We ask at which biaxial strain in its plane the ionisation energy of HfSn3S8 (single layer) reaches 6.86 eV, within 0.01 eV, and answer this with calculations using PBEsol in Quantum ESPRESSO 7.5. Only the settings -1, 0, +1 and +2 % enter the calculations, so the answer must come from among them.

We begin at +1 % and obtain 6.83 eV.

This is too low, and a single run does not show which way to go, so a second run follows at +2 %. It gives 6.87 eV.

The value now falls within the tolerance, which ends the search after two runs.